Finding a prescribed mean nearest-neighbour distance within crystals of space group R-3m

We look among 12 crystals of space group R-3m for one with a mean nearest-neighbour distance of 1.95 Å, within 0.04 Å. The candidates are calculated one after the other with r2SCAN+D4, using the unnamed plane-wave code. The mean atomic mass of each candidate is known already. The values are these:

```
candidate,mean atomic mass (u)
Bi2Te2S,141.04
MgZnO2,30.42
InAlN2,42.45
CdCl2,61.10
LaCuO2,58.61
AgBiS2,95.24
Sb2Te3,125.26
AlCuO2,30.63
Sb2Se3,96.09
CsS2O6,32.56
LiAlO2,16.48
InAgS2,71.70
```

The choice is guided by earlier results for crystals of space group R-3m, in which those with a higher mean atomic mass mostly have a larger mean nearest-neighbour distance as well. The first candidate is MgZnO2, whose mean nearest-neighbour distance comes out as 2.10 Å. Since the value exceeds the target, the next candidate should have a lower mean atomic mass. This is LiAlO2, at 16.48 u, which yields 1.95 Å. This crystal meets the requirement, and the search is complete.